Question: at which biaxial strain in the (010) plane does the volume per atom of MgZnSeS (Pmm2) reach 24.13 Å³, within 0.04 Å³? Calculations with PET-OMat-S in UPET are used to answer it. Only the following settings can be checked: 0, +0.8, +1.6 and +2.4 %.

At 0 %, the starting point, the result is 23.40 Å³. Current result: too low. It is known that stretching a crystal usually gives it more volume. That points to +0.8 %, which gives 23.64 Å³. The next setting comes from a straight line through the last two runs, which hits the target at roughly +2.43 %. Nearest available is +2.4 %, with 24.12 Å³. Since this is within tolerance, the search ends after three runs.